Search for a target effective hole mass among crystals that contain sulfur

We sought the crystal among 14 crystals that contain sulfur whose effective hole mass is 0.39 mₑ, within 0.02 mₑ. The effective hole mass was calculated for one candidate at a time with GLLB-SC in GPAW. The crystal structures had been relaxed beforehand with a different method, PBE. The following table reports, for each candidate, the minimum direct gap obtained in earlier calculations.

```
candidate,structure,minimum direct gap (eV)
HgPbS2,R3m,1.647
Ge5Te4S,Cm,1.070
Hf3PtS8,R-3m,1.359
Zn5CdS6,P3m1,2.838
Zn3Cd3TeSe3S2,P31m,1.744
Zn5CdSe3S3,P3m1,2.138
Na2Bi2TeS3,Cm,2.415
Zn8Te3Se3S2,Pm,1.056
Ge2TeS,Pm,0.709
Zn3Pb3TeSe3S2,P31m,2.152
Zn2CdSe2S,Cm,1.938
GeSnS2,R3m,0.566
TiTl2As2S6,P-3,1.867
Cd3HgS4,P3m1,1.435
```

Among crystals that contain sulfur, a larger minimum direct gap mostly goes with a larger effective hole mass, according to earlier results. We use this to guide the search.

The first calculation, for Zn2CdSe2S, gave 0.32 mₑ. The last result fell short of the target. We therefore moved to a larger minimum direct gap and calculated Zn5CdSe3S3 (2.138 eV), obtaining 0.39 mₑ. It is therefore the crystal that was looked for. The search required two runs.